Selecting from crystals that contain titanium by their densities of states near the Fermi level

Calculations with HSE03, carried out in the unnamed plane-wave code for one candidate after another, are used to find which of 12 crystals that contain titanium has a density of states near the Fermi level of 0.255 states/eV per atom within 0.010 states/eV per atom. Values of the volume per atom, known from earlier calculations, are available for all candidates and are gathered below.

```
candidate	structure	volume per atom (Å³)
TiAl3Ni2	P-3m1	13.422
ZrTi3C4	Cmmm	10.751
Ti2TaPd3Ge3	Amm2	15.541
HfTi2N	Cmmm	14.774
Ti2Pd3WGe3	Amm2	15.307
Ti2AlC	P6_3/mmc	13.718
TiAl	P4/mmm	16.052
TiMo3	Immm	15.449
Ti2GeC	P6_3/mmc	13.140
Ti4W5	P-3m1	15.987
Ti2Pd3MoGe3	Amm2	15.319
HfTi3CN3	Pm-3m	10.125
```

Among crystals that contain titanium, a larger volume per atom has mostly gone together with a higher density of states near the Fermi level in earlier results, and the search makes use of this.

The first candidate is Ti2TaPd3Ge3, whose density of states near the Fermi level comes out at 0.373 states/eV per atom. The result lies above the target. The next candidate therefore has a smaller volume per atom, namely HfTi2N at 14.774 Å³, and gives 0.320 states/eV per atom. A straight line through the last two results puts the target at a volume per atom of about 13.833 Å³. Of the crystals left, Ti2AlC comes nearest, at 13.718 Å³, and gives 0.261 states/eV per atom. Thus Ti2AlC is the crystal sought, with a value of 0.261 states/eV per atom, found after three runs.